Problem: at which biaxial strain in the (001) plane does the in-plane stress of HfN (zinc blende) reach -8.09 GPa, within 0.70 GPa? Calculations with PBEsol in Quantum ESPRESSO 7.5 answer this. The setting must be one of -2.4, -1.2, +1.2 and +2.4 %, as no other runs are possible.

The first run, at -1.2 %, gives -3.75 GPa.

The value so far is too high. Since more stretching needs more tensile stress, the next setting is -2.4 %, which gives -7.68 GPa.

Here the result meets the target of -8.09 GPa within the tolerance, and the search is finished.